Target: a mean nearest-neighbour distance of 1.9277 Å for MgCu2O3 (Pmmn), within 0.0004 Å. Setting: biaxial strain in the (001) plane. Method: PBEsol in VASP. Calculations are available only at -3, -1.5, 0, +1.5 and +3 %.

We start at 0 %. This gives 1.9251 Å. So far the value is too low. The next setting is +1.5 %, chosen because stretching a crystal usually moves its atoms apart. It gives 1.9275 Å. This value is close enough to 1.9277 Å. The search is complete after two runs.